For TlCuSe2 (I-42d), the aim is to find the biaxial strain in the (001) plane at which the density becomes 6.59 g/cm³, within 0.01 g/cm³. This was done with PBE+U, using VASP. I should say that runs are possible at -0.75, 0, +0.75 and +1.5 % and at nothing in between.

I started at 0 %, which gave 6.63 g/cm³. Up to now the value is too high. It is known that stretching a crystal usually lowers its density. Following that, the search moves on to +1.5 %, where the result is 6.56 g/cm³. Going by a straight line through the last two points, the target should be reached near +0.86 %. The nearest available setting, +0.75 %, gave 6.59 g/cm³. This result is close enough to 6.59 g/cm³, so no further runs are needed. The search took three runs in total.